You wanted to know what biaxial strain in its plane brings the film height of Sb2S3 (single layer) to 4.916 Å, give or take 0.010 Å. I ran PBEsol calculations in VASP to find out. Bear in mind that the only settings available for runs are 0, +0.75, +1.5 and +2.25 %.

The first run, at +1.5 %, gave 4.812 Å.

Too low, then, though from one point there's no telling which way to go. I therefore did a second run at 0 %, which came out at 4.958 Å.

A straight line through the last two runs reaches the target at about +0.43 %. The nearest available setting is +0.75 %, which gave 4.886 Å.

So the search ends without a match. The target, 4.916 Å, falls between the results for the neighbouring settings 0 % and +0.75 %, and neither is within the tolerance. The closest result is 4.886 Å, for +0.75 %. On a straight line between the two, the target would be met at about +0.44 %.

The table below gathers all of those runs, in the order they were made.

```
strain (%)  height (Å)
1.5              4.812
0                4.958
0.75             4.886
```